Calculations with the unnamed code at the PBE level are used to find the pressure at which Nb3Co8Mo (P-4m2) has a lattice parameter a of 4.722 Å ± 0.004 Å. No runs are provided outside the set 0, 3, 6 and 12 GPa.

Run 1: 0 GPa, result 4.743 Å. 6 GPa is chosen next. The value so far is too high, and pressure usually shortens the lattice parameters. The run with 6 GPa gives 4.700 Å.

A straight line through the last two runs reaches the target at about 2.9 GPa. The nearest available setting is 3 GPa, which gives 4.721 Å. The result matches 4.722 Å within the tolerance. The search ends after three runs.